To find the thickness of a film with (110) faces that gives Li3ICl2 (I4/mmm) a band gap of 4.908 eV within 0.020 eV, I ran PBEsol calculations in VASP. The available settings for runs are 5.5, 8.2, 11 and 13.7 Å, and no others.

The first setting is 5.5 Å. The result is 5.107 eV. With the first run at the limit of the range giving a value that was too high, every remaining setting lies on one side of it. Next in line was 11 Å, which gave 4.787 eV.

The results at 5.5 Å and 11 Å bracket the target. At 8.2 Å, between them, the value is 4.899 eV. This lies within the tolerance of the target, which ends the search.